Using PBEsol in GPAW 26.7.0, I look for the biaxial strain in the (001) plane at which the density of ZrNiSn (half-Heusler) equals 8.01 g/cm³, within 0.02 g/cm³. Runs are available at -2, -1, 0, +1 and +2 % and at no other setting.

Starting at +1 %, I obtain 7.89 g/cm³. The current result is too low. I use the fact that stretching a crystal usually lowers its density to choose the side, and run 0 %. The result is 8.00 g/cm³. That is close enough to 8.01 g/cm³, and the search ends.